Using PET-OMAD-S in UPET 0.3.1, we search for the pressure that gives Hf2SN2 (P-3m1) a density of 10.462 g/cm³, within 0.030 g/cm³. Calculations were possible only at 0, 3, 6, 9 and 12 GPa.

Starting with 12 GPa, we get 10.595 g/cm³. The value so far is too high. Since pressure raises the density, the next setting should lie on the side that corrects this, so we try 9 GPa, which gives 10.446 g/cm³. With this result inside the tolerance, we can stop the search. From interpolation between the runs, exactly 10.462 g/cm³ corresponds to roughly 9.32 GPa.